The biaxial strain in the (001) plane at which TaNb2VO10 (Pm) has the wanted density

Which biaxial strain in the (001) plane puts the density of TaNb2VO10 (Pm) at 4.015 g/cm³, within 0.009 g/cm³? Calculations with PBE in Quantum ESPRESSO 7.5 settle it. Runs are only available at -1.5, -0.75, 0, +0.75 and +1.5 %.

The first run, at 0 %, gives 4.058 g/cm³. Stretching a crystal usually lowers its density. With the current value too high, that points to +1.5 %, and the run there gives 3.967 g/cm³.

A linear estimate from the last two runs points to about +0.71 %, so I ran the nearest setting, +0.75 %: 4.010 g/cm³. That meets the target of 4.015 g/cm³ within the tolerance, so no further runs are needed.